The aim is to find the biaxial strain in the (001) plane at which the volume per atom of MgZn2Te3 (Imm2) reaches 30.23 Å³, within 0.04 Å³. Calculations with PET-OMAD-S in UPET are used. Results can be obtained for 0, +1, +2 and +3 %, but not for intermediate or other settings.

We start at +1 % and obtain 29.94 Å³. The current value is too low, and stretching a crystal usually gives it more volume. The search therefore moves to +3 %, which yields 30.36 Å³.

A straight line through the two latest results meets the target near +2.4 %, so +2 % is run next. It gives 30.16 Å³. With the target of 30.23 Å³ falling between the results for the neighbouring settings +2 % and +3 %, and neither within tolerance, the search ends without a match. The best available setting is +2 %, giving 30.16 Å³. The target would be reached at about +2.4 % on a straight line between the two.